We seek a crystal with a density of 4.9 g/cm³, within 0.1 g/cm³, among 10 crystals of space group P2_1/m that contain oxygen. Each candidate is calculated in turn with PBE+D3(BJ), using VASP 6.6.1. The table below lists the candidates together with their mean atomic mass, which is already known.

```json
[
  {"candidate": "Ga4O3", "mean atomic mass (u)": 47},
  {"candidate": "Al4O3", "mean atomic mass (u)": 22},
  {"candidate": "V2O5", "mean atomic mass (u)": 26},
  {"candidate": "Tl4O3", "mean atomic mass (u)": 124},
  {"candidate": "CuSO3", "mean atomic mass (u)": 29},
  {"candidate": "AgSO3", "mean atomic mass (u)": 38},
  {"candidate": "In4O3", "mean atomic mass (u)": 72},
  {"candidate": "ZnSn2O3", "mean atomic mass (u)": 58},
  {"candidate": "TaVO5", "mean atomic mass (u)": 45},
  {"candidate": "SbAsO4", "mean atomic mass (u)": 43}
]
```

Earlier work on crystals of space group P2_1/m that contain oxygen links the mean atomic mass to the density. Where the mean atomic mass is higher, the density is mostly higher as well. This guides the selection. The first candidate is Al4O3. Its density comes out as 3.0 g/cm³. This result is too low. A crystal with a higher mean atomic mass is taken next. This is TaVO5, with a mean atomic mass of 45 u, and it gives 6.1 g/cm³. Drawing a straight line through the two latest results gives a mean atomic mass of roughly 36 u. Among those left, AgSO3 lies nearest, at 38 u. It yields 4.9 g/cm³. It meets the target of 4.9 g/cm³ within the tolerance. The search ends after three runs.